This entry records a search for the biaxial strain in the (0001) plane at which WSeS (P3m1) attains a band gap of 1.012 eV to within 0.020 eV, using HSE06@PBE in GPAW 26.7.0. All structures were first relaxed with PBE+D3(BJ), and the properties were then calculated on those geometries. Calculations for this entry are available only at 0, +0.8, +1.6 and +2.4 %.

The first run, at 0 %, gives 1.088 eV. Too high at the extreme setting, so the next run moves inward. At +0.8 % the result is 1.080 eV. That moved toward the target without reaching it. Going further, to +1.6 %, gives 0.971 eV. Although +0.8 % and +1.6 % are adjacent settings whose results enclose the target of 1.012 eV, neither falls within the tolerance, so the search finds no match. Of the two, +1.6 % comes closest at 0.971 eV. A linear interpolation between them suggests the target would be reached near +1.30 %.